The question for HfTiN2 (Pmmn) is this: at which biaxial strain in the (001) plane does its density come to 9.623 g/cm³, within 0.030 g/cm³? Calculations with PET-OMat-S in UPET will tell us. The calculations, however, can be carried out only at -1.5, 0, +1.5 and +3 %, so any answer has to come from among these settings.

The first run, at 0 %, gives 9.815 g/cm³. To correct a value that is too high, we use the fact that stretching a crystal usually lowers its density. It points to +1.5 % as the next setting, for which we find 9.626 g/cm³. Since this is within the tolerance of the target, the search ends at this point.